### A screen of crystals of space group R3m by maximum zone-centre phonon frequency without LO shift

Which of 10 crystals of space group R3m reaches a maximum zone-centre phonon frequency without LO shift of 356.8 cm⁻¹, to within 20.0 cm⁻¹? Candidates are calculated in turn with PBEsol in the unnamed plane-wave code. The table below lists the bulk modulus of every candidate, taken from earlier calculations.

| candidate | bulk modulus (GPa) |
|---|---|
| AlGa3InAs5 | 65.76 |
| GaAlN2 | 153.15 |
| Ga3In2Sb5 | 47.13 |
| Al3GaInN5 | 180.54 |
| ZnAl4As4Se | 70.26 |
| AlB3As2P2 | 120.81 |
| WSiC2 | 233.62 |
| Al2CS | 97.50 |
| CaB3C3 | 142.43 |
| CdCu3SiSnO8 | 142.00 |

Among crystals of space group R3m, a higher bulk modulus mostly goes with a higher maximum zone-centre phonon frequency without LO shift, according to earlier results. The search uses this trend to pick the next candidate.

1. For AlB3As2P2, the first candidate, the result is 727.4 cm⁻¹.
2. This is too high, so a crystal with a lower bulk modulus is next: Ga3In2Sb5, with 47.13 GPa. It gives 211.9 cm⁻¹.
3. Joining the last two points by a straight line gives about 67.84 GPa as the bulk modulus for the target. Among those left, AlGa3InAs5 at 65.76 GPa is nearest, with a result of 363.2 cm⁻¹.

With this result the crystal sought is found, and no further candidates are examined.